The task is to find which of 15 crystals of four elements has a maximum zone-centre phonon frequency without LO shift of 374 cm⁻¹, within 10 cm⁻¹. We shall calculate the maximum zone-centre phonon frequency without LO shift with PET-MAD-S 1.6 in UPET, taking one candidate after another.

Here is the volume per atom of each candidate, as found in earlier calculations.

```
candidate    structure  volume per atom (Å³)
In2BSb2As         Imm2                26.205
Al3In2As3P2        R3m                24.028
Al2GaIn2Sb5        R3m                31.529
Y2ScAlN4           R3m                12.213
MgGaInO4           R3m                11.595
Hf2Ti3NbN6        C2/m                10.498
ZnBeSn2As4         I-4                23.750
Y2ScGaN4          P2/m                12.595
Li2In2SeS3          C2                23.627
AlGa2As2P        I-4m2                21.967
AlIn2SbN2         Imm2                18.839
BaZn2AsP          P4mm                26.009
Ga2CuSnN4        P-6m2                12.041
ZrTi2NbSi4        Pmm2                15.958
Sn3Pb4Se2S5        R3m                26.683
```

We can use earlier results for crystals of four elements here: those with a larger volume per atom mostly have a lower maximum zone-centre phonon frequency without LO shift, so this guides the choice.

First, BaZn2AsP: the calculation gives 300 cm⁻¹. Since the value is too low, we look for a smaller volume per atom. Li2In2SeS3 has 23.627 Å³, and its result is 370 cm⁻¹. That is close enough to the target of 374 cm⁻¹, so the search ends with this crystal.